Candidates come from a set of 11 crystals of four elements, and MACE-MPA-0 calculations in MACE give the transverse speed of sound of each in turn until one reaches 2.71 km/s, within 0.07 km/s.

The table below collects the volume per atom of the candidates from earlier calculations.

| candidate | structure | volume per atom (Å³) |
|---|---|---|
| Ba3HfTi2O9 | P-3m1 | 13.673 |
| MgTi2ZnO6 | Cm | 12.011 |
| NaLi5MnCl8 | Immm | 19.681 |
| In8As4P3N | R3m | 26.435 |
| Al2In2SbAs3 | Amm2 | 27.799 |
| AlIn3Sb2As2 | Cmm2 | 31.139 |
| Ta7WSi2C6 | Cm | 12.593 |
| Mg2Cd3HgTe6 | Cm | 36.199 |
| ZrNb2WN4 | P3m1 | 11.051 |
| Mg3Zn4CdTe8 | Pm | 32.548 |
| AlCdNi6C2 | P4/mmm | 11.064 |

Among crystals of four elements, a larger volume per atom mostly goes with a lower transverse speed of sound, according to earlier results. The search uses this to choose among the candidates.

A calculation on In8As4P3N opens the search and returns 2.13 km/s. The result lies below the target. We move to a smaller volume per atom and take Ba3HfTi2O9 (13.673 Å³), which yields 3.84 km/s. The last two results suggest, by a linear estimate, a volume per atom of about 22.106 Å³, so the next candidate is NaLi5MnCl8 (19.681 Å³). Its result is 2.73 km/s. This crystal matches the target of 2.71 km/s, so no further candidate is needed.